In this example we wanted to know at which biaxial strain in the (110) plane the density of Ta4Co2WMo (P4/mmm) reached 14.723 g/cm³, within 0.020 g/cm³. We answered this with PBE calculations in VASP 6.6.1. We restricted ourselves to 0, +0.75, +1.5 and +2.25 %, because no calculations could be carried out at any other setting.

The first run, at +1.5 %, gave 14.476 g/cm³. At this point the value was too low. We knew that stretching a crystal usually lowers its density, so we chose +0.75 % as the next setting, on the side that this pointed to. It gave 14.600 g/cm³. A linear estimate from the last two runs put the target near +0.01 %. We used 0 %, the closest setting we could take, and obtained 14.723 g/cm³. This was within the tolerance, so the search stopped here.